Among 15 point defects in crystals that contain germanium, a crystal with a maximum gap near the Fermi level of 0.529 eV, within 0.080 eV, is sought. Each candidate is calculated in turn with PBE using VASP 6.6.1. Earlier calculations give the following values of distance to the site's neighbours for the candidates.

```
candidate,crystal structure,defect,mean distance to neighbours (Å)
Ge3N4,P6_3/m,"B-doped, cell of 28 atoms",1.6225
Si2GeN4,Pm,12.5% C,1.8303
GeO2,P4_2/mnm,"Bi-doped, cell of 24 atoms",2.1521
Si3GeO8,Immm,"Sb-doped, cell of 48 atoms",2.0466
Hf3Ge3N8,R3,"S-doped, cell of 28 atoms",2.4229
SiGeSn2O8,Cmm2,"Al-doped, cell of 24 atoms",1.9529
Si3Ge3N8,Imm2,"In-doped, cell of 28 atoms",2.0816
Si7Ge3,R3m,"Ga-doped, cell of 30 atoms",2.4332
Ga4GeO8,C2/m,"Si-doped, cell of 26 atoms",1.8518
GeSnTeS,R3m,"P-doped, cell of 28 atoms",2.7867
Mg2SiGeN4,Pc,"O-doped, cell of 32 atoms",2.0272
MgGeN2,R-3m,"Sb-doped, cell of 28 atoms",2.3106
Ge5SnN8,R-3m,10% Ga,1.9876
Si7Ge,C2/m,3.57% In,2.5637
Si3Ge2O10,C2,"In-doped, cell of 30 atoms",2.0467
```

In earlier results for point defects in crystals that contain germanium, the maximum gap near the Fermi level is mostly smaller when the distance to the site's neighbours is larger. This relation is used to select the next candidate. Candidate 1 is Sb-doped MgGeN2, and the result is 1.143 eV. The result is too high. The next candidate, Si7Ge with 3.57% In, has a larger distance to the site's neighbours (2.5637 Å) and gives 0.495 eV. The result agrees with the target of 0.529 eV within the tolerance. The search ends with this crystal.